This search looks for a crystal with a minimum direct gap of 1.428 eV, within 0.040 eV, among 10 single layers that contain sulfur. The minimum direct gap is calculated with PBEsol in VASP, one candidate at a time. Earlier calculations give the mean nearest-neighbour distance for every candidate. They are listed below.

| candidate | mean nearest-neighbour distance (Å) |
|---|---|
| In2Sb2Te2SeS3 | 2.6191 |
| NbS2Br2 | 2.3780 |
| PbS | 2.6621 |
| Ge2Sb2S5 | 2.6586 |
| Ta2BiPS4O4 | 2.0553 |
| Sn4TeSe4S3 | 2.6549 |
| SiSn2S6 | 2.3851 |
| Bi3SbS6 | 2.7098 |
| AlGe2SbS5 | 2.5755 |
| InSbTe2S | 2.8310 |

Earlier results for single layers that contain sulfur show that those with a larger mean nearest-neighbour distance mostly have a smaller minimum direct gap. This guides the choice of candidates.

1. The search begins with Ta2BiPS4O4, which gives a minimum direct gap of 2.417 eV.
2. The value exceeds the target. A crystal with a larger mean nearest-neighbour distance is chosen next: SiSn2S6, at 2.3851 Å. It gives 1.408 eV.

The target of 1.428 eV is met by this crystal. The search stops after two runs.